This section determines the thickness of a film with (001) faces at which the ionisation energy of SiO2 (P4_12_12) equals 8.043 eV to within 0.002 eV, using PBE+D3(BJ) calculations in GPAW 26.7.0. The calculations were performed on structures relaxed beforehand with PBEsol. Calculations can be carried out only at 5.3, 7, 8.8 and 10.6 Å.

The search begins at 8.8 Å, where the value is 8.049 eV. This exceeds the target. To establish which way the value changes, a second run is made at 10.6 Å, with the result 8.060 eV.

The change moved the value away from the target. The next run is therefore made on the other side, at 7 Å, and yields 8.044 eV. This value meets the target of 8.043 eV within the tolerance, and no further run is needed.